Calculations at the PBEsol level in Elk are used here to find, one by one, which of 8 crystals with the antifluorite structure has a density of states near the Fermi level of 1.424 states/eV per atom, within 0.010 states/eV per atom. Relaxation of the structures had been done with PBE before this step. The mean atomic mass is already known for each candidate and is listed below.

```
candidate	mean atomic mass (u)
Hg2Pt	198.75
Zn2Pt	108.61
Ni2Si	48.49
In2Au	142.20
Co2Si	48.65
In2Cd	114.02
Ga2Pt	111.51
Al2Pt	83.01
```

Guiding the choice is a rule from earlier results for crystals with the antifluorite structure: as mean atomic mass rises, density of states near the Fermi level mostly falls. Starting with Hg2Pt, the calculation gives 0.344 states/eV per atom. The value lies below the target. A candidate with a lower mean atomic mass is needed. Co2Si, at 48.65 u, gives 1.423 states/eV per atom. With this result the crystal that was looked for has been found.